Finding the biaxial strain in the (0001) plane at which WSeS (P-6m2) reaches a wanted volume per atom

The task is to find the biaxial strain in the (0001) plane that brings the volume per atom of WSeS (P-6m2) to 17.81 Å³ within 0.04 Å³. I use PBE+D3(BJ) in GPAW for each run. Runs are only possible at -2.4, -1.6, -0.8 and 0 %.

At 0 % I obtain 18.57 Å³. -0.8 % is the next setting I try, because the value is too high and stretching a crystal usually gives it more volume. It yields 18.32 Å³. A linear estimate from the last two runs puts the target at about -2.43 %. I use the nearest setting, -2.4 %, and obtain 17.84 Å³. The result lies within the tolerance, and I end the search.